For LuTaO4 (P2/c), the question is which strain along [010] under uniaxial stress brings the volume per atom to 11.88 Å³, within 0.01 Å³. Runs with PET-MAD-S 1.6 in UPET settle it. Calculations are available only at the following settings: -1, 0, +1 and +2 %.

At 0 %, the starting point, the result is 11.81 Å³.

The value so far is too low. Since stretching a crystal usually gives it more volume, the next setting lies on the side that corrects this, and it is +1 %. It gives 11.88 Å³. That is within the tolerance, and the search stops here.